The question addressed is which volume per atom brings the band gap of CsI (CsCl type) to 3.98 eV, within 0.01 eV. Answers are obtained from BLYP calculations carried out in VASP 6.6.1. Calculations are available only at the following settings: 44.762, 45.714, 46.666 and 47.619 Å³.

A first calculation is made at 45.714 Å³ and returns 4.12 eV. The value is too high. Since one run alone does not indicate the direction, a further calculation is performed at 46.666 Å³. It yields 4.04 eV. According to a linear estimate based on the last two runs, the target should be met at about 47.38 Å³. At 47.619 Å³, the nearest setting that can be used, the result is 3.97 eV. This value satisfies the tolerance, and the search therefore ends.